Calculations with PBE0 in VASP 6.6.1 are used to find the biaxial strain in the (001) plane that brings the minimum direct gap of CaSe (rock salt) to 4.642 eV, within 0.010 eV. Relaxation of the crystal structures was done first, with PBEsol. Calculations are available only at the following settings: -3, -2, -1 and 0 %.

Starting at 0 %, the value comes out as 4.709 eV. Because the first setting lay at the limit of the range and the value came out too high, only one side is left to search. The run at -2 % gives 4.583 eV. Drawing a straight line through the last two results puts the target near -1.1 %. At -1 %, the nearest setting, the value is 4.649 eV. With this value inside the tolerance, the search is complete after three runs.

The following table gives every run in order of execution.

```
strain (%)	minimum direct gap (eV)
0	4.709
-2	4.583
-1	4.649
```